### Finding the biaxial strain in the (0001) plane that gives FeCO3 (R-3c) a chosen mean nearest-neighbour distance

The question is which biaxial strain in the (0001) plane brings the mean nearest-neighbour distance of FeCO3 (R-3c) to 1.4548 Å within 0.0004 Å. It is answered by runs with PBEsol in VASP. Results can be obtained at -1.6, -0.8, 0, +0.8 and +1.6 % only.

A first calculation at 0 % yields 1.4586 Å.

So far the value is too high. It is known that stretching a crystal usually moves its atoms apart. This points to -0.8 % as the next setting. The result is 1.4562 Å.

A linear estimate from the last two runs puts the target at about -1.27 %. The closest setting on offer is -1.6 %. It gives 1.4540 Å.

No setting meets the target. The target 1.4548 Å falls between the results for -1.6 % and -0.8 %, which are neighbours. Both miss the tolerance. The nearer one is -1.6 %, at 1.4540 Å. Linear interpolation gives about -1.31 %.

All runs are listed below in the order they were made.

\begin{tabular}{lr}
\hline
strain (\%) & mean nearest-neighbour distance (Å) \\
\hline
0 & 1.4586 \\
-0.8 & 1.4562 \\
-1.6 & 1.4540 \\
\hline
\end{tabular}